We look for the pressure that gives HfTiO4 (Pmmn) a density of 7.554 g/cm³, within 0.020 g/cm³. Each run is a SevenNet-0 calculation in SevenNet 0.13.0. Only the settings 0, 2, 4 and 8 GPa can be used for the runs.

Run 1 is at 0 GPa. We get 7.507 g/cm³. The current value is too low. Because pressure raises the density, the next setting is 2 GPa. This run gives 7.625 g/cm³. Settings 0 GPa and 2 GPa sit next to each other. The target 7.554 g/cm³ falls between their results. Neither is close enough. The nearer one is 0 GPa, with 7.507 g/cm³. Drawing a line between them, we reach the target at about 0.8 GPa.